Here is our question. At which pressure does the lattice parameter c of Ca3TaBiO7 (I4mm) reach 25.3351 Å, within 0.0500 Å? We answer it with vdW-DF-C09 calculations in SIESTA. Keep in mind that only a few settings are available. They are 0, 0.5, 1 and 2 GPa.

First we try 0 GPa. We obtain 25.6321 Å. The current value is too high. Here the physics helps, since pressure usually shortens the lattice parameters. The next setting is therefore 1 GPa. It gives 25.0813 Å. The last two runs define a straight line. That line hits the target near 0.54 GPa. We run at 0.5 GPa, the nearest setting, and obtain 25.3317 Å. This result is within the tolerance. No more runs are needed.